Finding the strain along [001] under uniaxial stress that gives SrSnO3 (cubic perovskite) a chosen band gap

Using GPAW with SCAN, we search for the strain along [001] under uniaxial stress at which the band gap of SrSnO3 (cubic perovskite) equals 1.59 eV within 0.02 eV. Each crystal structure was first relaxed with PBE, and the calculations were then performed on the relaxed structures. The runs are restricted to -2, -1, 0, +1 and +2 %, and no other settings can be used.

At 0 %, the first calculation gives 1.66 eV. This is too high. With only one run it is not clear which way to go, so a second run is made at −1 %. It gives 1.73 eV. A linear estimate from the last two runs puts the target at about +1.0 %. The nearest setting we can use is +1 %, giving 1.58 eV. As this falls within the tolerance, we stop the search, having made three runs in total.

All of the runs mentioned in this section are set out in the table below, in order of when they were carried out.

| strain (%) | band gap (eV) |
|---|---|
| 0 | 1.66 |
| −1 | 1.73 |
| 1 | 1.58 |